Search over thickness of a film with (111) faces for a chosen band gap of Ag2O (Pn-3m)

This section searches for the thickness of a film with (111) faces at which Ag2O (Pn-3m) has a band gap of 0.758 eV, within 0.020 eV. The runs use r2SCAN in the unnamed code. Before these calculations, the crystal structures had been relaxed with PBEsol. At present, the runs are limited to 5.4, 8.1, 10.9 and 13.6 Å.

At 10.9 Å, the starting run gives 0.625 eV. The value is below the target. With only one run, the direction is not yet known, so 5.4 Å is tried next and gives 0.895 eV.

Results at 5.4 Å and 10.9 Å lie on either side of the target, so 8.1 Å, lying between them, is next. It gives 0.769 eV. This is within the tolerance, so the search ends here.